Goal of this workflow: a volume per atom of 12.519 Å³ (within 0.010 Å³) for HfMnO3 (R3c), reached by adjusting the biaxial strain in the (0001) plane. Each run is a SevenNet-l3i5 calculation in SevenNet 0.13.0. The set of settings that can be run is fixed to -0.75, 0, +0.75 and +1.5 %.

Our first setting is 0 %, which gives 12.345 Å³. We know that stretching a crystal usually gives it more volume. With the current value too low, the workflow steps to +0.75 % and obtains 12.428 Å³.

The last two results, joined by a straight line, point to about +1.57 %. Running at the nearest available setting, +1.5 %, gives 12.512 Å³. That is close enough to 12.519 Å³, and the search ends after three runs.